Calculations with HSE06@PBE in GPAW were used to determine the strain along [010] under uniaxial stress at which the band gap of RbTaO3 (C2/m) reaches 5.311 eV, within 0.007 eV. All calculations were performed on structures previously relaxed with PBEsol. No settings other than 0, +1.2, +2.4 and +3.6 % were considered in the calculations.

The value obtained in the first run, at 0 %, is 5.404 eV.

The extreme setting used first gave too high a value. Consequently, only the settings on one side were left to be tried, and the run with +2.4 % followed, yielding 5.314 eV.

The target 5.311 eV is thereby reached within the tolerance, and no further runs were made.